## A target minimum direct gap and where to find it among crystals of four elements

Among 12 crystals of four elements, one is sought whose minimum direct gap is 2.99 eV within 0.10 eV. Calculations with r2SCAN in the unnamed code are run on one candidate after another. For reference, the table below gives the mean nearest-neighbour distance of the candidates, taken from earlier calculations.

| candidate | structure | mean nearest-neighbour distance (Å) |
|---|---|---|
| Cd5Te2Se2S | R3m | 2.6608 |
| Sr2ZrPbO6 | I4/m | 2.1944 |
| LaScAl2O6 | P-3m1 | 1.9302 |
| Cs3La3Si2Cl4 | Cc | 3.0616 |
| SrHf2PbO6 | I-42m | 2.1895 |
| Th2BrN2Cl | P2_1/m | 2.6429 |
| AlGaInAs3 | Cm | 2.4813 |
| Al4GaIn7N12 | P3m1 | 1.9963 |
| Al2GaAs2P | P3m1 | 2.4132 |
| GaAgSnS4 | I-4 | 2.3434 |
| YBiSeO2 | Cmcm | 2.4667 |
| MgInAsSe | R3m | 2.6080 |

The choice is guided by earlier results for crystals of four elements. There, crystals with a larger mean nearest-neighbour distance mostly had a smaller minimum direct gap.

The first candidate is SrHf2PbO6. Its minimum direct gap comes out at 3.97 eV. That is too high, so next is a crystal with a larger mean nearest-neighbour distance. This is Al2GaAs2P, at 2.4132 Å, and it gives 1.87 eV. By a linear estimate, the target needs a mean nearest-neighbour distance of about 2.2939 Å. Among the remaining crystals, GaAgSnS4 is closest at 2.3434 Å. Its result is 1.95 eV. The value falls short, so we pick Sr2ZrPbO6, with a smaller mean nearest-neighbour distance of 2.1944 Å. Its result is 2.93 eV. This is the one. No further candidates are needed.